## Search among crystals of space group P-4m2 for a target band gap

Here, 12 crystals of space group P-4m2 are candidates, and the task is to find one whose band gap is 1.61 eV, within 0.08 eV. Band gap is calculated for each in turn with SCAN in VASP. r2SCAN was used beforehand to relax the crystal structures. For every candidate, the mean atomic mass is known in advance:

<table>
<tr><th>candidate</th><th>mean atomic mass (u)</th></tr>
<tr><td>In2BiSb</td><td>140.1</td></tr>
<tr><td>ZrGeO4</td><td>38.0</td></tr>
<tr><td>CdGeP2</td><td>61.7</td></tr>
<tr><td>Ca3Hf3Pb2C2</td><td>109.4</td></tr>
<tr><td>In2SbAs</td><td>106.6</td></tr>
<tr><td>MgZnTe2</td><td>86.2</td></tr>
<tr><td>TiGeO4</td><td>30.7</td></tr>
<tr><td>HfGeO4</td><td>52.5</td></tr>
<tr><td>Ca3Hf3Cd2C2</td><td>90.5</td></tr>
<tr><td>Cd2SeS</td><td>84.0</td></tr>
<tr><td>ZrTiSe4</td><td>75.8</td></tr>
<tr><td>ZnGeP2</td><td>50.0</td></tr>
</table>

For crystals of space group P-4m2, earlier results indicate that the band gap is mostly smaller where the mean atomic mass is higher, which informs the choice of candidate.

CdGeP2 is the first candidate. Its band gap is 0.00 eV. Too low. Next comes TiGeO4, whose mean atomic mass is lower at 30.7 u, and it gives 2.62 eV. Using a straight line through the last two results, the target mean atomic mass is about 42.7 u. Among the remaining candidates ZrGeO4 is closest, at 38.0 u, and yields 1.55 eV. This is within the tolerance of the target, so this crystal is the one sought.